### Candidates for a target electronic permittivity among crystals that contain tellurium

Sought: a crystal, out of 8 crystals that contain tellurium, whose electronic permittivity is within 0.2 of 3.3. Method: PBEsol. Program: VASP. One candidate per run.

Table: band gap of the candidates, from earlier calculations.

```
candidate           band gap (eV)
Li2GeTeO6 (R3)              3.207
NaAlTe2 (I-42d)             2.135
MgTe (rock salt)            0.429
In2TeS4 (I4/m)              1.414
Mg2TeS (Pmn2_1)             1.721
Na2GeTeO6 (R3)              2.935
Cs2TeBr3Cl3 (Fmm2)          2.098
KNa3Te2O6 (P-3)             3.478
```

For crystals that contain tellurium, earlier results indicate that the electronic permittivity is mostly lower when the band gap is larger. This is used to select candidates. Run 1: Cs2TeBr3Cl3, electronic permittivity 3.8. The result is too high. NaAlTe2, with a larger band gap of 2.135 eV, follows and gives 6.0. Contrary to the rule, NaAlTe2 lies further from the target than the previous candidate, so the band gap does not determine the result alone. Since the result exceeds the target, the search turns to Li2GeTeO6, whose band gap is larger, at 3.207 eV. Its result is 3.6. Linear estimate from the last two points: target at a band gap of about 3.341 eV. Closest remaining candidate: KNa3Te2O6, at 3.478 eV. Result: 3.2. This crystal satisfies the tolerance for the target value 3.3, which ends the search after four runs.